We search for the biaxial strain in the (0001) plane that sets the minimum direct gap of Li2TaNbO6 (R-3) to 2.962 eV within 0.006 eV. Each run uses optB88-vdW in VASP. Structural relaxation preceded these calculations and used PBEsol. Calculations are available only at -0.8, 0, +0.8 and +1.6 %.

Our first run uses 0 % and returns 3.037 eV. The result lies above the target. A second run at +1.6 % is needed to find the direction. It yields 2.963 eV. This is within the tolerance, so no further run is needed.